We want to find the pressure at which GeN2 (Pa-3) has a change in volume per atom of -4.6 %, give or take 0.3 %. The runs use PBEsol in SIESTA. Calculations are possible at 5, 10, 15 and 20 GPa, and at no other settings.

The first run, at 5 GPa, gives -1.9 %. With the first run at the end of the range already too high, every remaining candidate lies on one side. The workflow picks 15 GPa and obtains -5.2 %. The results at 5 GPa and 15 GPa lie on either side of the target. A run at 10 GPa, between them, gives -3.7 %. No available setting meets the target. Neighbouring settings 10 GPa and 15 GPa bracket -4.6 %, yet both results fall outside the tolerance. Of the two, 15 GPa comes closest at -5.2 %, and linear interpolation puts the target near 13.0 GPa.

Here is the full list of runs described above, from first to last.

```
pressure (GPa)  change in volume (%)
5                               -1.9
15                              -5.2
10                              -3.7
```